Which of the 15 crystals that contain iridium has a bulk modulus of 311.5 GPa, within 8.0 GPa? We calculate the bulk modulus of one candidate after another with PBE in the unnamed plane-wave code.

Earlier calculations provide the mean nearest-neighbour distance for each of the candidates, which we collect in the table below.

| candidate | mean nearest-neighbour distance (Å) |
|---|---|
| TiIr2RuO8 (Pmmm) | 1.976 |
| CoIrGe2 (P2_1) | 2.374 |
| NbIr3 (Cu3Au type) | 2.773 |
| Ti2NiIrSi2 (P2_1/m) | 2.433 |
| TaIr3 (Cu3Au type) | 2.774 |
| NiPd2IrGe2 (P2_1/m) | 2.417 |
| TaIrO4 (Cmmm) | 2.015 |
| AuIrMo6 (Pm-3) | 2.540 |
| CoIrSiGe (P2_1) | 2.390 |
| TaCo2Ir (P4/mmm) | 2.643 |
| FeIr3 (Cu3Au type) | 2.705 |
| Cs4PtIrF12 (P-3m1) | 2.246 |
| Co3IrSi4 (R3) | 2.345 |
| CoIrSi2 (P2_1) | 2.373 |
| Al4CuIr (R-3m) | 2.530 |

To decide which candidate to try, we rely on earlier results for crystals that contain iridium, in which those with a larger mean nearest-neighbour distance mostly also have a higher bulk modulus.

CoIrSi2 is calculated first, and its bulk modulus is 236.3 GPa.

That is too low, so the next candidate should have a larger mean nearest-neighbour distance: AuIrMo6, with 2.540 Å, which gives 252.7 GPa.

As this falls short, the next choice is TaCo2Ir, whose mean nearest-neighbour distance of 2.643 Å is larger, and its result is 270.6 GPa.

The result is too low, so we pick NbIr3, which has a larger mean nearest-neighbour distance of 2.773 Å. Its calculation gives 314.6 GPa.

We have therefore found the crystal in question and can stop here.